# Locating the share of Br replaced by Cl at which CsPbBr3 (cubic perovskite) attains a prescribed density

For CsPbBr3 (cubic perovskite), the aim is to find the share of Br replaced by Cl at which the density comes to 5.0 g/cm³ within 0.1 g/cm³. Calculations with PET-OMAD-S+D3(BJ), carried out in UPET 0.3.1, settle the matter. Runs are possible at no settings other than 0, 33.3, 50, 83.3 and 100 %, so the question can be answered only to within the spacing of this set.

The search opens with a run at 33.3 %, which gives 4.8 g/cm³. As the result is too low and one run is not enough to tell the direction, we try 83.3 % next, which gives 4.4 g/cm³. A linear estimate from the last two results places the target at about 8 %, so the next run is made at 0 %, the closest setting available, and gives 5.0 g/cm³. This lies within the tolerance, and the search ends here.